## Selecting among crystals of space group Cmmm by density

Which of 14 crystals of space group Cmmm reaches a density of 7.57 g/cm³, to within 0.10 g/cm³? Candidates are calculated in turn with PBEsol in the unnamed plane-wave code.

The search can draw on the mean atomic mass, which is known for every candidate:

| candidate | mean atomic mass (u) |
|---|---|
| LuAlB4 | 40.9 |
| Ta2O5 | 63.1 |
| AgBiF4 | 65.5 |
| Ba3Ti2TaO9 | 55.5 |
| Si3GeO8 | 23.7 |
| MnCrO4 | 28.5 |
| Ti2NbMoN4 | 42.6 |
| VMoSi4 | 43.2 |
| HfTi3N4 | 47.3 |
| FeCoPt2 | 126.2 |
| Si3SnO8 | 27.6 |
| TiNb3O8 | 37.9 |
| ZrTi3O8 | 30.2 |
| Hg3SnS4 | 106.1 |

Earlier results show a trend among crystals of space group Cmmm: the mean atomic mass and the density mostly rise together, so a higher mean atomic mass points to a higher density. The candidates are chosen accordingly. The first candidate is Si3SnO8, with a density of 5.17 g/cm³. The next candidate, Ba3Ti2TaO9, has a higher mean atomic mass of 55.5 u, chosen because the last result was too low. Its result is 7.14 g/cm³. A linear estimate from the last two results places the target near a mean atomic mass of 61.6 u. The closest remaining candidate is Ta2O5 (63.1 u), which yields 7.61 g/cm³. This is the crystal that matches 7.57 g/cm³, found after three runs.